Which share of As replaced by P gives Al2BiAs (R3m) a lattice parameter c of 20.9457 Å, within 0.0200 Å? Runs with PBE in VASP settle this. The available settings are 0, 25, 50, 75 and 100 %. Runs cannot be performed anywhere else.

We start at 0 % and obtain 21.1397 Å. The first run, at the outermost setting, gave a value that is too high. With that, the search can only move in one direction. Next comes 25 %, with a result of 21.0464 Å. Linearly, the target would lie at about 52 %. The closest setting available is 50 %. It gives 20.9556 Å. This is within the tolerance of the target, so the search ends here.

Below is a summary of every run, listed in the order in which it was done.

```
share replaced (%),c (Å)
0,21.1397
25,21.0464
50,20.9556
```